### A target band gap among crystals that contain aluminium

Out of 9 crystals that contain aluminium, one with a band gap of 2.708 eV is sought, within 0.080 eV. Each candidate is calculated in turn with r2SCAN in VASP 6.6.1.

For each candidate, the mean atomic mass is already available:

| candidate | structure | mean atomic mass (u) |
|---|---|---|
| YSc2AlInN5 | C2/m | 39.07 |
| HfAlC2 | R-3m | 57.37 |
| Al6Sb5P | Pm | 66.81 |
| MgAl4PbO8 | F-43m | 33.39 |
| Al4SeS3 | Pm | 35.38 |
| AlCuSe2 | R-3m | 62.12 |
| Al4Sb3As | R3m | 68.52 |
| AlIn2Sb3 | P-3m1 | 103.65 |
| AlIn5Sb6 | P3m1 | 110.97 |

The search relies on a trend seen in earlier results for crystals that contain aluminium. Those with a higher mean atomic mass mostly have a smaller band gap.

The first candidate is AlIn5Sb6. Its band gap comes out as 0.263 eV.

Since the value is too low, Al4SeS3 is chosen next for its lower mean atomic mass, 35.38 u. It gives 2.030 eV.

The result is below the target. A crystal with a lower mean atomic mass is next, MgAl4PbO8 at 33.39 u, and it gives 2.659 eV.

The result meets the target value 2.708 eV. This crystal is the one sought, found after three runs.